Which pressure gives InB3AsN3 (Pmm2) a volume per atom of 16.37 Å³? A deviation of up to 0.10 Å³ is accepted. The volume per atom is calculated with PBE+D3(BJ) in VASP. Calculations can be done for 0, 0.5, 1 and 2 GPa and for no other setting.

A first calculation at 0 GPa gives 18.53 Å³. The value so far is too high. Since pressure lowers the volume per atom, the next setting is 1 GPa. It gives 17.42 Å³. A straight line through the last two results points to 1.95 GPa. The nearest setting we can use is 2 GPa. It gives 16.43 Å³. This meets the target, 16.37 Å³, within the tolerance. The search took three runs.